# Search over biaxial strain in the (0001) plane for a target phonon-limited electron mobility at 300 K in GaAlN2 (R3m)

At which biaxial strain in the (0001) plane does GaAlN2 (R3m) reach a phonon-limited electron mobility at 300 K of 1385.46 cm²/(V s), to within 10.00 cm²/(V s)? This is settled by PBEsol calculations run in Quantum ESPRESSO. Mobilities combine HSE06 bands (VASP) with GGA electron–phonon couplings (Quantum ESPRESSO). Of all possible settings, only -0.8, 0, +0.8 and +1.6 % can be used in a run.

At 0 %, the first calculation returns 1291.31 cm²/(V s).
That is too low, and one run does not show which way to move, so a second run goes at -0.8 %. It gives 1216.18 cm²/(V s).
Drawing a straight line through the two latest results puts the target at about +1.00 %, so +0.8 % is used as the nearest available setting. Result: 1378.67 cm²/(V s).
Close enough to 1385.46 cm²/(V s). Done after three runs.